Finding the biaxial strain in the (001) plane that gives NaLaTi2O6 (I-42m) a chosen mean nearest-neighbour distance

The question here is at which biaxial strain in the (001) plane the mean nearest-neighbour distance of NaLaTi2O6 (I-42m) comes to 2.0457 Å, to within 0.0020 Å. Calculations with PBEsol in GPAW 26.7.0 are used to find it. The settings open to us are limited to -2.4, -1.2, 0, +1.2 and +2.4 %, so only these can be considered.

We start with 0 % and obtain 2.0569 Å. The result is too high. Physics helps with the next choice here: stretching a crystal usually moves its atoms apart. Following this, we move to -2.4 %, which gives 2.0370 Å.

By a linear estimate through the last two runs, the target lies near -1.4 %. The run at -1.2 %, the nearest available setting, gives 2.0465 Å. This is within the tolerance, so the search ends here.